At which thickness of a film with (100) faces does the surface energy of YB4 (P4/mbm) come to 2.895 J/m², within 0.006 J/m²? This is answered by LDA calculations carried out in Quantum ESPRESSO. Runs are restricted to 3.5, 7, 10.5 and 14 Å, and no other settings can be used.

The calculation at 3.5 Å yields 2.403 J/m². The opening run at the outermost setting gave too low a value. The search was accordingly continued on the only side left, with 10.5 Å, for which 2.893 J/m² was obtained. With this, 2.895 J/m² is matched within the tolerance after two runs, and the search is closed.